The question is at which share of Zr replaced by Hf the mean nearest-neighbour distance of Zr3TiO8 (I-42m) reaches 1.9784 Å, within 0.0005 Å. I answer it with PBEsol calculations in VASP. I can run the calculation at 0, 33.3, 66.7 and 100 % and at no other setting.

A first calculation at 66.7 % yields 1.9716 Å.
That is too low, and one run does not tell me which direction to go, so I tried 100 % next. It gives 1.9702 Å.
The change went the wrong way, so the next setting is 33.3 %, on the opposite side. It yields 1.9786 Å.
The result is within tolerance of the target, so no further runs are needed. Total: three runs.
If I interpolate between the runs, 1.9784 Å itself would fall at about 34.3 %.